The target is a lattice parameter a of 10.0613 Å for Zr9Pd11 (I4/m), with a tolerance of 0.0200 Å. The setting varied is pressure. Each run is an r2SCAN calculation in VASP 6.6.1. No setting other than 0, 4, 8 and 16 GPa is open for a run.

The first calculation is done at 0 GPa. It gives 10.3983 Å.

A value that is too high calls for a change of setting. It is known that pressure usually shortens the lattice parameters. This points to 4 GPa. With 4 GPa, the value is 10.3052 Å.

The next setting comes from a straight line through the last two runs, which gives about 14.5 GPa. The nearest available choice is 16 GPa. The run there gives 10.0670 Å.

This lies close enough to the target of 10.0613 Å. The search stops after three runs.

All runs described above are listed below in the order they were made.

```
pressure (GPa)    a (Å)
0               10.3983
4               10.3052
16              10.0670
```